### Screening crystals of space group R3 that contain molybdenum for a target elastic constant C12

The search is for a crystal among 11 crystals of space group R3 that contain molybdenum whose elastic constant C12 is 136.88 GPa within 3.00 GPa. Calculations with PET-OMAD-S in UPET are done for one candidate at a time.

For each candidate, mean nearest-neighbour distance is already known from earlier calculations and is listed here:

| candidate | mean nearest-neighbour distance (Å) |
|---|---|
| Na2HfMoO6 | 2.02 |
| Ta3MoS6 | 2.42 |
| Nb3AlPtMo3 | 2.55 |
| Ta3MoSe6 | 2.55 |
| Li2MoSnO6 | 1.93 |
| Li2TiMoO6 | 1.86 |
| Ta3ZnMo3Ge | 2.57 |
| Na2TiMoO6 | 1.94 |
| Li2HfMoO6 | 1.94 |
| Na2ZrMoO6 | 2.02 |
| Li2ZrMoO6 | 1.93 |

Among crystals of space group R3 that contain molybdenum, mean nearest-neighbour distance and elastic constant C12 mostly rise together according to earlier results. This trend was used to pick the next candidate.

Na2HfMoO6 was calculated first and gives 75.00 GPa. The value is too low. A candidate with a larger mean nearest-neighbour distance, Ta3ZnMo3Ge at 2.57 Å, was calculated next and yields 138.73 GPa. A value of 138.73 GPa is found for Ta3ZnMo3Ge, which meets the target. Two runs were made.